# Selecting a crystal by bulk modulus from crystals that contain magnesium

This search looks for a crystal with a bulk modulus of 87.88 GPa, within 5.00 GPa, among 14 crystals that contain magnesium. Each candidate in turn gets a MACE-MPA-0 calculation in MACE.

For each candidate, earlier calculations supply the formation energy, shown in the table that follows.

```
candidate      structure  formation energy (eV/atom)
Mg2Co3Ni3C2         Pmmm                      −0.106
Mg4SiSnO8           P3m1                      −2.552
Mg3Zn3TeSe3S2         Pm                      −0.940
MgAlAu2         P6_3/mmc                      −0.491
PrMg2Cd          Heusler                      −0.182
MgNb2S4             Pnnm                      −1.264
Mg7Mn              Fm-3m                       0.102
MgTi4ZnS8          F-43m                      −1.269
MgZrHfO5            Amm2                      −3.403
Mg4SiGeO8          F-43m                      −2.685
MgHgPb2As4           I-4                       0.027
Mg2ZrSnO6         P4/mmm                      −2.097
Mg2ZrO4             Imma                      −3.066
Mg4CdTe4Se          R-3m                      −0.776
```

The choice follows a trend in earlier results for crystals that contain magnesium: where the formation energy is higher, the bulk modulus is mostly lower.

For the first candidate, Mg3Zn3TeSe3S2, the calculation yields a bulk modulus of 48.85 GPa.

Too low, so we turn to Mg2ZrSnO6, whose formation energy of −2.097 eV/atom is lower. It gives 166.18 GPa.

We next calculate MgTi4ZnS8, whose formation energy of −1.269 eV/atom lies nearest to the estimate of about −1.325 eV/atom from a straight line through the last two results. It gives 85.51 GPa.

This meets the target of 87.88 GPa, and the search stops after three runs.